Finding the biaxial strain in the (110) plane that gives ZnCd6S7 (I-4m2) its wanted mean nearest-neighbour distance

Calculations with LDA in VASP 6.6.1 tell us at which biaxial strain in the (110) plane the mean nearest-neighbour distance of ZnCd6S7 (I-4m2) equals 2.452 Å within 0.001 Å. The available runs use -3, -2, -1 and 0 %, and nothing lies in between.

The search begins at 0 %, which gives 2.460 Å.

So far the value is too high. We know that stretching a crystal usually moves its atoms apart. This points to -2 % as the next setting, and it yields 2.452 Å. This meets the target of 2.452 Å within the tolerance, after two runs in total.